For Li3Ag (Fm-3m), runs with r2SCAN in GPAW were used to locate the biaxial strain in the (001) plane that gives a Fermi velocity of 8.296 ×10⁵ m/s ± 0.004 ×10⁵ m/s. Calculations are available only at the following settings: 0, +0.8, +1.6 and +2.4 %.

At 0 %, the initial calculation yields 8.283 ×10⁵ m/s. A value that is too low at the outermost setting leaves only one direction open. This was the outcome of the first run, and the search continued with +0.8 %, which gave 8.294 ×10⁵ m/s. The result is close enough to 8.296 ×10⁵ m/s, so no further runs are needed. The search took two runs.